The goal is to find, among 15 crystals of space group P4/mmm, one with a mean nearest-neighbour distance of 2.7041 Å to within 0.0200 Å. We compute the mean nearest-neighbour distance candidate by candidate, using LDA in VASP. Here is the mean atomic mass of each candidate, which is already known:

<table>
<tr><th>candidate</th><th>mean atomic mass (u)</th></tr>
<tr><td>BaTi2PbO6</td><td>54</td></tr>
<tr><td>HfTi2Fe</td><td>83</td></tr>
<tr><td>Ba2TaBiO6</td><td>76</td></tr>
<tr><td>MgNbPt2</td><td>127</td></tr>
<tr><td>NiCu2Ag</td><td>73</td></tr>
<tr><td>KLiF2</td><td>21</td></tr>
<tr><td>Al5AgWMo</td><td>65</td></tr>
<tr><td>NbAl5Rh4</td><td>64</td></tr>
<tr><td>RuMo</td><td>99</td></tr>
<tr><td>Ba2TiPbO6</td><td>63</td></tr>
<tr><td>BaCaSn2O6</td><td>51</td></tr>
<tr><td>TiPdSi2</td><td>53</td></tr>
<tr><td>Zn3Pd2</td><td>82</td></tr>
<tr><td>Al4Ni2AgRh</td><td>55</td></tr>
<tr><td>NiMo</td><td>77</td></tr>
</table>

Going by earlier results for crystals of space group P4/mmm, those whose mean atomic mass is higher mostly have a mean nearest-neighbour distance that is larger. That steers the next pick.

We start with Ba2TiPbO6, whose mean nearest-neighbour distance comes out as 2.1683 Å. Below the target. Next is MgNbPt2, whose mean atomic mass is higher at 127 u, giving 2.7544 Å. The value is too high. A crystal with a lower mean atomic mass is taken next, RuMo (99 u), and gives 2.7057 Å. So the search is over, since this crystal is the one being looked for.